We vary the volume per atom for SnO (zinc blende). The goal is a pressure of -5.3 GPa, within 0.4 GPa. The calculations use LDA in VASP. Only a fixed set of settings is available. These are 18.346, 19.103, 19.863 and 20.517 Å³.

We start at 19.863 Å³. The result is -3.1 GPa. Our value is too high. It is known that a smaller volume means a higher pressure. This points to 20.517 Å³ as the next setting. With 20.517 Å³, the value is -5.2 GPa. This result matches -5.3 GPa within the tolerance. So the search is complete.